The maximum zone-centre phonon frequency without LO shift as a criterion for choosing among crystals of space group R3m

This section searches 11 crystals of space group R3m for a maximum zone-centre phonon frequency without LO shift of 325 cm⁻¹, with a tolerance of 20 cm⁻¹. The calculations use PET-MAD-S 1.6 in UPET 0.3.1 and proceed candidate by candidate. For each candidate, the mean atomic mass is known in advance, as listed below.

| candidate | mean atomic mass (u) |
|---|---|
| Ti2Pt2SiGe | 97.77 |
| GeSn2Pb | 129.31 |
| WSiSn2O8 | 48.11 |
| Al3B2Sb3As2 | 61.77 |
| Sr2CdPt | 120.68 |
| NbWC | 96.25 |
| Si5Sn3 | 62.07 |
| Ga5As2P2N | 57.44 |
| Ge5Pb3 | 123.09 |
| GaIn4As2P3 | 77.18 |
| Hg2PBr | 128.01 |

Among crystals of space group R3m, a higher mean atomic mass has in earlier results mostly gone together with a lower maximum zone-centre phonon frequency without LO shift. The search draws on this tendency.

For Hg2PBr, the first candidate, the calculation yields 301 cm⁻¹. Since the value is too low, the next candidate should have a lower mean atomic mass. For Sr2CdPt (120.68 u), the result is 165 cm⁻¹. The result for Sr2CdPt moved away from the target, against the rule of thumb. The mean atomic mass is evidently not all that counts. The search continues. Since the value is too low, the next candidate should have a lower mean atomic mass. For Ti2Pt2SiGe (97.77 u), the result is 329 cm⁻¹. The tolerance is satisfied. The search ends with this crystal.